## Finding the pressure that gives ZnTe (zinc blende) a chosen minimum direct gap

For ZnTe (zinc blende), the question is at which pressure the minimum direct gap reaches 1.461 eV, within 0.020 eV. Calculations with PBE in ABINIT 10.8.3 answer it one run at a time. Before these calculations, each structure was relaxed with another method, PBEsol. Only the following settings can be computed: 0, 1, 2, 3 and 4 GPa.

The search opens at 1 GPa, with a result of 1.418 eV.

Since the result lies below the target and one run says nothing about the trend, a second run follows at 0 GPa. The result is 1.333 eV.

The last step went the wrong way, so the next run is at 2 GPa, on the other side. It gives 1.500 eV.

Here the search comes up empty. The results for 1 GPa and 2 GPa lie on either side of 1.461 eV, and there is no setting between them to try. Neither is within the tolerance, though 2 GPa is the closer one, with 1.500 eV. Joining the two results with a straight line gives an estimate of about 1.5 GPa.

A summary of all these runs, in the order in which they were made, is given in the table.

```
pressure (GPa),minimum direct gap (eV)
1,1.418
0,1.333
2,1.500
```